The density of LaNbSi2O8 (I-4m2) is to reach 4.70 g/cm³, within 0.01 g/cm³, by a suitable choice of biaxial strain in the (001) plane. Calculations with PBE in VASP find it. Runs are possible only at 0, +0.75, +1.5 and +2.25 %.

The first run, at +1.5 %, gives 4.64 g/cm³. So far the result is too low, and stretching a crystal usually lowers its density. This points to +0.75 %, which gives 4.70 g/cm³. This matches 4.70 g/cm³ within the tolerance, which ends the search.